Screening crystals of 5 elements for a target mean nearest-neighbour distance

Among 9 crystals of 5 elements, one is wanted with a mean nearest-neighbour distance of 2.06 Å, give or take 0.02 Å. The mean nearest-neighbour distance comes from LDA calculations in VASP, run for one candidate at a time. To guide the choice, the mean atomic mass is known for all candidates:

| candidate | structure | mean atomic mass (u) |
|---|---|---|
| Ba2Ca2HfTi3O12 | P-4 | 43 |
| Li6Zn2Ni6GeSn | Fmm2 | 45 |
| Ti2NbVCr2N6 | P3m1 | 36 |
| AlGaIn2As2P2 | Pmm2 | 67 |
| BaSrHfSnO6 | P4mm | 62 |
| AlGaIn2Sb2As2 | Pmm2 | 90 |
| LiY3TeSeS3 | P-6 | 64 |
| Cs2Zn2Sb2SeS5 | Cm | 73 |
| SnH5CBr3N2 | Amm2 | 34 |

In earlier results for crystals of 5 elements, the ones with a higher mean atomic mass mostly had a larger mean nearest-neighbour distance as well. This serves as a guide for the search.

1. First up is AlGaIn2As2P2, with a result of 2.43 Å.
2. Since the result is above the target, a crystal with a lower mean atomic mass comes next. Li6Zn2Ni6GeSn, at 45 u, gives 2.45 Å.
3. Li6Zn2Ni6GeSn breaks the rule of thumb, moving away from the target. So the mean atomic mass is only a rough guide, and the search goes on from here. To bring the value down, a crystal with a lower mean atomic mass is needed. SnH5CBr3N2, with a mean atomic mass of 34 u, gives 1.61 Å.
4. The last two results, joined by a straight line, suggest a mean atomic mass of about 40 u. Next is therefore Ba2Ca2HfTi3O12, at 43 u, the nearest remaining candidate, giving 2.07 Å.

That matches 2.06 Å within the tolerance, so this crystal is the one sought, found after four runs.